The search covers 10 crystals that contain zinc and looks for a minimum direct gap of 1.45 eV ± 0.06 eV. Each candidate gets its own LDA calculation in CP2K.

Earlier calculations supply the formation energies listed here for all candidates.

| candidate | structure | formation energy (eV/atom) |
|---|---|---|
| Zn3Cd3SeS5 | Cm | -0.742 |
| ZnCd2HgTe4 | Pm | -0.309 |
| Mg2ZnCdS4 | I-42m | -1.113 |
| ZnSnSe2 | R3m | -0.378 |
| Mg5ZnSe6 | R3 | -1.082 |
| ZnCdTe2 | P-4m2 | -0.387 |
| ZnSn3O4 | Pmm2 | -1.320 |
| CaZnO2 | C2/m | -2.375 |
| Zn3Cd2S5 | R3m | -0.799 |
| ZnTe | wurtzite | -0.419 |

Among crystals that contain zinc, earlier results show that a higher formation energy mostly goes with a smaller minimum direct gap. This guides the choice.

1. We start with Mg2ZnCdS4. Its minimum direct gap comes out as 2.11 eV.
2. The result exceeds the target. We move to a higher formation energy and pick ZnTe (-0.419 eV/atom), which gives 1.41 eV.

This is the crystal sought. The search takes two runs in all.